At which share of S replaced by Se does the lattice parameter a of GaCd2AgS4 (I-42m) reach 6.01 Å, within 0.01 Å? Calculations with r2SCAN in the unnamed plane-wave code are used to find it. Only the settings 0, 25, 50, 75 and 100 % are available for runs.

The search begins at 50 %, which gives 5.95 Å. This is under the target. A second point is needed to see which way to move, so the next run is at 0 %: 5.83 Å. A straight line through the last two runs reaches the target at about 75 %. The nearest available setting is 75 %, which gives 6.02 Å. That meets the target of 6.01 Å. Search complete.